### Searching crystals that contain nitrogen for a crystal with a wanted effective electron mass

This search covers 16 crystals that contain nitrogen and targets an effective electron mass of 0.278 mₑ within 0.030 mₑ. The effective electron mass is calculated for each candidate in turn, with r2SCAN in GPAW. We used structures previously relaxed at the PBE level. The table below lists the minimum direct gap for every candidate, taken from earlier calculations.

| candidate | minimum direct gap (eV) |
|---|---|
| LiPN2 (I-42d) | 5.175 |
| LaIn2N3 (P-3m1) | 1.161 |
| Al3Ga2InN6 (Cm) | 2.426 |
| Ti2N2O (Cmc2_1) | 2.456 |
| Ge2N2O (Cmc2_1) | 3.223 |
| InB3N4 (P-43m) | 3.865 |
| ScAlGa2N4 (P3m1) | 2.895 |
| AlGaInN3 (Cc) | 2.017 |
| YAlN2 (P3m1) | 2.975 |
| GaInN2 (Cm) | 0.701 |
| ZnSiN2 (R3m) | 1.006 |
| YScAlN3 (P3m1) | 1.979 |
| ScBe2N2Cl (P-6m2) | 1.512 |
| YSc2N3 (P-3m1) | 1.157 |
| Be2InN2Cl (P-6m2) | 1.199 |
| ScAl5N6 (R3) | 4.511 |

We are guided by a trend from earlier results for crystals that contain nitrogen: a larger minimum direct gap mostly comes with a larger effective electron mass.

1. We start with ScBe2N2Cl, which gives 1.208 mₑ.
2. The value is above the target. The next candidate should have a smaller minimum direct gap. GaInN2 has 0.701 eV, and it gives 0.082 mₑ.
3. A straight line through the last two results puts the target at a minimum direct gap of about 0.842 eV. The closest remaining candidate is ZnSiN2 (1.006 eV), which gives 0.239 mₑ.
4. The last two results point, on a straight line, to a minimum direct gap of about 1.082 eV. The nearest remaining crystal is YSc2N3, with 1.157 eV, giving 0.229 mₑ.
5. The result for YSc2N3 breaks the rule of thumb, a reminder that the minimum direct gap is not the only factor. The search continues. Since the value falls short, we try Be2InN2Cl, whose minimum direct gap is larger at 1.199 eV. It gives 0.292 mₑ.

That matches the target of 0.278 mₑ, so this is the crystal sought.